## Search among films that contain indium for a given surface energy

Aim: find which of 15 films that contain indium has a surface energy of 1.57 J/m², within 0.06 J/m². The surface energy is calculated with PET-MAD-S 1.6 in UPET 0.3.1, one candidate at a time.

Earlier calculations give the mean nearest-neighbour distance of each candidate. The table lists them.

```
candidate          crystal structure    film  mean nearest-neighbour distance (Å)
Al2GaInN4(11-20)                P3m1   8.1 Å                               1.8883
AlIn3N4(11-20)                  P3m1   5.1 Å                               1.9908
In2Au(111)              antifluorite  11.6 Å                               2.8321
In5Ag2(100)                     C2/m   5.0 Å                               3.0228
Y2ScInN4(010)                     Cm   8.4 Å                               2.1907
In5Sb2As2P(11-20)                R3m   6.7 Å                               2.6592
Sc3In(111)                Cu3Au type   7.7 Å                               3.1714
In3SbP2(11-20)                  P3m1   4.3 Å                               2.5475
In2CuAsSe2(100)                I-4m2   4.2 Å                               2.4840
Al2GaInP4(010)                    Cm   6.0 Å                               2.3556
AlIn6(100)                      C2/m  17.5 Å                               3.0697
InP(110)                 zinc blende  12.5 Å                               2.5301
In3AsP2(11-20)                  P3m1   4.3 Å                               2.5120
InN(110)                   rock salt   9.8 Å                               2.2441
InPd3(111)                Cu3Au type   9.1 Å                               2.7952
```

Earlier results for films that contain indium show a trend. Those with a larger mean nearest-neighbour distance mostly have a lower surface energy. This guides the choice of candidates. The search starts with In2CuAsSe2(100). Result: 0.40 J/m². Too low. So the next candidate has a smaller mean nearest-neighbour distance. This is Al2GaInN4(11-20), at 1.8883 Å. Result: 1.73 J/m². A linear estimate places the target near a mean nearest-neighbour distance of 1.9600 Å. The next candidate is AlIn3N4(11-20) (1.9908 Å), the closest of those remaining, with a result of 1.54 J/m². This crystal is the one sought. The search ends.